Which of 10 crystals of space group Cm comes to a band gap of 1.9 eV, within 0.1 eV, was determined through successive PBE calculations in ABINIT 10.8.3, one candidate per run. The table below lists the candidates together with their formation energy, taken from earlier calculations.

\begin{tabular}{lr}
\hline
candidate & formation energy (eV/atom) \\
\hline
Ga4B3P7 & -0.2586 \\
Al2BN3 & -1.1183 \\
ScAlInN3 & -0.9349 \\
ReWP4 & -0.3234 \\
Zn2Al3GaO8 & -2.2168 \\
Zr2TiTaSi8 & -0.5331 \\
YGaIn2N4 & -0.3728 \\
CrWP4 & -0.3937 \\
Mg3ZnS4 & -1.2710 \\
Al2GaN3 & -1.0945 \\
\hline
\end{tabular}

Among crystals of space group Cm, a higher formation energy has in earlier results mostly gone with a smaller band gap, which served as a guide in choosing the next candidate.

1. Starting with Ga4B3P7, the calculation gives a band gap of 0.7 eV.
2. The result lies below the target, and the search moves to a lower formation energy. For ScAlInN3 (-0.9349 eV/atom) the calculation yields 1.9 eV.

Its result meets the target of 1.9 eV within the tolerance, which identifies it as the crystal sought.